A survey of crystals of space group R3m that contain chlorine for a chosen net spin moment per atom

Calculations with PBE+D3(BJ) in VASP 6.6.1 are used to identify which of 8 crystals of space group R3m that contain chlorine reaches a net spin moment per atom of 0.66 μB, within 0.04 μB, by taking the candidates one at a time.

The mean nearest-neighbour distance of every candidate is already known from earlier calculations, as the following table shows.

| candidate | mean nearest-neighbour distance (Å) |
|---|---|
| NiBrCl | 2.443 |
| MgCrPCl | 2.489 |
| VSbN2Cl2 | 2.244 |
| MgMnPCl | 2.490 |
| NiICl | 2.535 |
| LiDyPCl | 2.645 |
| ScCuPCl | 2.371 |
| ScCuAsCl | 2.454 |

In earlier results for crystals of space group R3m that contain chlorine, a larger mean nearest-neighbour distance has mostly been accompanied by a larger net spin moment per atom. We use this trend to decide which of the candidates to examine. The first candidate is MgMnPCl, and its net spin moment per atom comes out as 1.08 μB. Since the value lies above the target, we turn to a crystal with a smaller mean nearest-neighbour distance, namely ScCuPCl with 2.371 Å, and obtain 0.11 μB. A linear estimate from the last two results places the target at a mean nearest-neighbour distance of roughly 2.438 Å. Among those left, NiBrCl, with 2.443 Å, is nearest, and its result is 0.67 μB. This is within the tolerance around the target of 0.66 μB, so the crystal sought has been found.